Using PBE in the unnamed plane-wave code, the biaxial strain in the (100) plane was adjusted from run to run to bring the in-plane stress of Zr3HfO8 (Pmm2) to -3.413 GPa, within 0.500 GPa. The available settings are limited to -1.6, -0.8, +0.8 and +1.6 %.

Run 1 is at -0.8 % and gives -2.077 GPa. The current value is too high, and more stretching needs more tensile stress. The search therefore continued with -1.6 %, which produced -4.378 GPa. The search ends without a match. The target of -3.413 GPa lies between the results for -1.6 % and -0.8 %, which are neighbours among the available settings, yet both are outside the tolerance. -1.6 % comes closest with -4.378 GPa. Interpolating linearly gives roughly -1.26 %.